# Selecting one of the crystals that contain selenium by its band gap

This section describes how I searched 8 crystals that contain selenium for a band gap of 1.54 eV (within 0.06 eV), computing the band gap for each candidate in turn with r2SCAN in GPAW 26.7.0.

Earlier calculations provide the formation energy for each candidate, as listed in the following table.

| candidate | structure | formation energy (eV/atom) |
|---|---|---|
| Pb3TeSe2 | P-3m1 | -0.609 |
| K5CuSe3 | P-62m | -1.014 |
| PbSe2 | rutile | 0.016 |
| Cd4Pb2Se3S3 | P3m1 | -0.649 |
| Na4Mg2SeS3 | P1 | -1.319 |
| InSe | I4/mcm | -0.565 |
| ZnPbSeS | P4/mmm | -0.461 |
| GeSb2Se4 | I-4m2 | -0.143 |

I picked the next candidate using a trend seen in earlier results for crystals that contain selenium, where those with a higher formation energy mostly have a smaller band gap.

The first candidate is GeSb2Se4, whose band gap comes out as 0.00 eV. The value is below the target. Moving to a lower formation energy, I calculated Cd4Pb2Se3S3, whose formation energy is -0.649 eV/atom, and found 1.58 eV. This crystal is therefore the one I was looking for.